Lattice parameter c of LiCoO2 (R-3m) as a function of share of Co replaced by Al

Which share of Co replaced by Al brings the lattice parameter c of LiCoO2 (R-3m) to 14.182 Å, within 0.020 Å? PBEsol calculations in VASP 6.6.1 are made at several settings to find out. Runs are available only at 0, 33.3, 66.7 and 100 %.

The run at 33.3 % comes first and gives 14.016 Å. The first value falls short of the target. A run at 0 % is needed to show the direction and yields 13.797 Å. A linear estimate points to roughly 59 %, so the next run is at the nearest setting, 66.7 %. It gives 14.148 Å. Still short of the target after a step in the right direction, the search moves on to 100 %: 14.188 Å. This meets the target of 14.182 Å within the tolerance, and the search stops after four runs. By interpolation, the value of exactly 14.182 Å corresponds to about 95.0 %.